### Density of MnZn3 (P4/mmm) as a function of biaxial strain in the (001) plane

This section records a search for the biaxial strain in the (001) plane at which the density of MnZn3 (P4/mmm) equals 8.180 g/cm³ to within 0.009 g/cm³. All runs used LDA in CP2K. Calculations are possible at -0.8, 0, +0.8 and +1.6 % only, and at no other setting.

I started at 0 %, which gives 8.241 g/cm³. The current value is too high. From physics, stretching a crystal usually lowers its density. The next setting is therefore +1.6 %, and there the value is 8.130 g/cm³.

Drawing a straight line through the last two points puts the target at about +0.88 %. At +0.8 %, the closest available setting, the result is 8.183 g/cm³. This is within the tolerance, so I ended the search here.